# Finding the biaxial strain in the (0001) plane that gives GaN (wurtzite) the wanted volume per atom

The aim here is to find the biaxial strain in the (0001) plane at which GaN (wurtzite) has a volume per atom of 11.463 Å³, within 0.030 Å³. The calculations use PBEsol in VASP. We only have calculations at -2, -1, 0, +1 and +2 %, so those are the settings to choose from.

The first run, at -1 %, gives 11.187 Å³. So far the result is too low. We know that stretching a crystal usually gives it more volume, so the search moves to 0 %. That run gives 11.360 Å³. The last two points, joined by a straight line, hit the target at about +0.6 %. At +1 %, the nearest setting on offer, the result is 11.533 Å³. Neither 0 % nor +1 % gives a result within the tolerance, although the target of 11.463 Å³ lies between them and no setting sits in between. The best available is +1 %, which gives 11.533 Å³. Drawing a straight line between the two results, the target would be reached at roughly +0.6 %.